Calculations at the PBEsol level in the unnamed code are used here to find, one by one, which of 13 crystals that contain molybdenum has an elastic constant C33 of 262.29 GPa, within 10.00 GPa.

Each candidate's formation energy, taken from earlier calculations, appears in the following table.

| candidate | structure | formation energy (eV/atom) |
|---|---|---|
| Zr3Mo2 | R-3m | -0.0318 |
| NbCu6Mo | P4/mmm | 0.2023 |
| Nb4MoC2N3 | P-6m2 | -0.9053 |
| CuRuMo2 | P4mm | 0.2223 |
| TiPtMo2 | P4_2/mmc | -0.3393 |
| RuMoSiC | P3m1 | -0.0226 |
| Pt2WMo | P4/mmm | -0.2451 |
| Li5MoP2N | P4/mmm | -0.4978 |
| TaMo2SiC4 | P3m1 | 0.2302 |
| TaWMoP3 | R3 | -0.7537 |
| TaAlMoC | P-6m2 | -0.3944 |
| TiTaMo | P3m1 | -0.0936 |
| Mo2N | P-31m | -0.4210 |

For crystals that contain molybdenum, earlier results indicate that elastic constant C33 mostly falls where formation energy is higher. The search uses this to pick candidates. Starting with TaWMoP3, the calculation gives 487.17 GPa. Since the result is above the target, Pt2WMo is chosen next for its higher formation energy of -0.2451 eV/atom. Its result is 501.90 GPa. This moved away from the target. Clearly formation energy is not the only factor, as Pt2WMo shows, and the search continues. Since the result is above the target, TaMo2SiC4 is chosen next for its higher formation energy of 0.2302 eV/atom. Its result is 253.04 GPa. With this result the crystal that was looked for has been found.